The question is which of 9 crystals that contain molybdenum has a maximum instantaneous d-shell moment of 2.369 μB, within 0.010 μB. The maximum instantaneous d-shell moment is calculated with PBEsol+DMFT in w2dynamics, one candidate at a time. The atomic positions and cell shapes had been optimized beforehand with PBEsol. The DMFT results are for the paramagnetic state at 600 K.

The candidates and their maximum lasting d-shell moment, as known from earlier calculations, are set out below.

| candidate | structure | max. lasting moment of a d shell (μB) |
|---|---|---|
| Ga6Mo | Fm-3m | 0.3 |
| ZrCrMoN3 | Imm2 | 0.6 |
| MoP | NiAs type | 0.1 |
| Au4Mo | C2/m | 1.5 |
| NbMo | CsCl type | 0.0 |
| Al2PtMo | P4/mmm | 0.4 |
| AgPtMo6 | Pm-3 | 0.1 |
| V3Mo | P4/mmm | 0.4 |
| WMoN2 | P3m1 | 0.1 |

For crystals that contain molybdenum, earlier calculations indicate that the maximum instantaneous d-shell moment is mostly larger where the maximum lasting d-shell moment is larger. The search made use of this.

For MoP, the first crystal calculated, the maximum instantaneous d-shell moment is 1.719 μB. Too low a value calls for a larger maximum lasting d-shell moment, so Au4Mo, with 1.5 μB, follows and gives 2.363 μB. Its result meets the target of 2.369 μB within the tolerance, which identifies it as the crystal sought.